For CaF2 (fluorite), the aim was to find the biaxial strain in the (001) plane at which the volume per atom reaches 12.886 Å³, to within 0.050 Å³. The calculations were made with PBEsol in VASP. The calculations can only be carried out at -2.4, -1.2, 0, +1.2 and +2.4 %, so the answer is limited to these settings.

The calculation at 0 %, the first of the series, gave 13.317 Å³. It is known that stretching a crystal usually gives it more volume. As the value was too high, the next run used −1.2 %, and the result was 13.092 Å³. Drawing a straight line through the last two results, one arrives at about −2.3 %. The closest setting available is −2.4 %, and it gave 12.874 Å³. With this result the target is met within the tolerance, after three runs.